At which strain along [0001] under uniaxial stress does the birefringence of LuYO3 (P3m1) reach -0.0506, within 0.0007? PBEsol calculations in VASP answer this. Runs are possible at 0, +0.8, +1.6 and +2.4 %, and at no other setting.

The first run, at 0 %, gives -0.0357.

We start at the end of the available settings, and the value comes out too high. The remaining settings all lie on one side, so we take +0.8 % next and find -0.0405.

A linear estimate puts the target at about +2.48 %. The closest available setting is +2.4 %, which yields -0.0501.

With this run the target -0.0506 is met within the tolerance. The search is complete after three runs.